Choosing a crystal with a set formation energy from a group of crystals of space group Imm2

This search looked for a crystal among 11 crystals of space group Imm2 with a formation energy of -1.444 eV/atom, within 0.050 eV/atom. The formation energy was computed one candidate at a time, with optB88-vdW in CP2K. The known mean atomic mass of the candidates is listed in the next table.

```
candidate,mean atomic mass (u)
TaReMo2S8,67.96
Hf2NbCN2,81.65
Zr2NbCN2,52.56
TiReMo2S8,56.87
ReWMo2S8,68.20
YScAlN3,33.81
Ti2NbCN2,38.11
Ta3Nb2Si4C,85.30
PtGe3Se2S2,79.38
Zn5Hg2Te6Se,112.33
YScInN3,48.45
```

Among crystals of space group Imm2, a higher mean atomic mass had mostly come with a higher formation energy in earlier results, so this trend was followed when picking candidates.

The first calculation was for YScInN3, and the result was -1.306 eV/atom. To bring the value down, a candidate with a lower mean atomic mass was needed. The choice was Ti2NbCN2, at 38.11 u, and its result was -1.466 eV/atom. The result was within the tolerance, so this crystal was the one looked for.